This search looks among 8 crystals of space group C222 for one with a minimum direct gap of 3.23 eV, within 0.20 eV. Candidates are calculated one by one with PBE in the unnamed plane-wave code.

Earlier calculations report the mean nearest-neighbour distance for all candidates. The values are collected in the following table.

```
candidate	mean nearest-neighbour distance (Å)
Si2SnO6	1.66
Si2CO6	1.49
Zr3TiO8	2.02
Sn2CO6	1.64
Ge2CO6	1.55
Si2GeO6	1.64
In6AsP5	2.59
Cr2MoSi6	2.48
```

Earlier results for crystals of space group C222 show a trend. Those with a larger mean nearest-neighbour distance mostly have a smaller minimum direct gap. We use this to guide the choice.

1. The first candidate is Si2GeO6. Its minimum direct gap comes out at 4.52 eV.
2. The value exceeds the target. Zr3TiO8, whose mean nearest-neighbour distance is larger at 2.02 Å, is calculated next. It gives 2.93 eV.
3. Too low. A crystal with a smaller mean nearest-neighbour distance is next. Si2SnO6 has 1.66 Å and gives 3.20 eV.

The result is close enough to the target of 3.23 eV. This crystal is the answer, found after three runs.